Candidates are 9 crystals that contain niobium. Want Young's modulus at 195.57 GPa, within 7.00 GPa. PET-MAD-S 1.6 in UPET, one at a time. Below is the formation energy for every candidate, taken from earlier calculations.

```
candidate,structure,formation energy (eV/atom)
Nb2SiC,R-3m,-0.5242
NbAl3Cu3Mo,Pm,-0.0440
NbMo2,P-3m1,-0.0454
TaNbMo2,Heusler,-0.1542
Nb3V2CN4,Amm2,-1.1395
HfNbW4C6,P3m1,-0.1566
Nb4Si2CN,P-3m1,-0.7047
Hf4NbN5,I4/mmm,-1.7682
TaNbW2Si6Ge2,Pc,-0.2686
```

Earlier results on crystals that contain niobium: as the formation energy rises, the Young's modulus mostly falls. A higher formation energy usually means a lower Young's modulus. This guides which candidate to try.

First candidate: Nb2SiC. Young's modulus: 218.43 GPa. The value is too high. With a higher formation energy of -0.2686 eV/atom, TaNbW2Si6Ge2 is next and gives 341.79 GPa. TaNbW2Si6Ge2 breaks the trend. Cannot rely on formation energy alone. Search goes on. Over target, so higher formation energy next. Candidate NbAl3Cu3Mo, formation energy -0.0440 eV/atom. Result: 169.83 GPa. Linear estimate: formation energy near -0.0776 eV/atom. Nearest remaining candidate is NbMo2, at -0.0454 eV/atom. Got 196.50 GPa. This crystal is the one we wanted. Search done after four runs.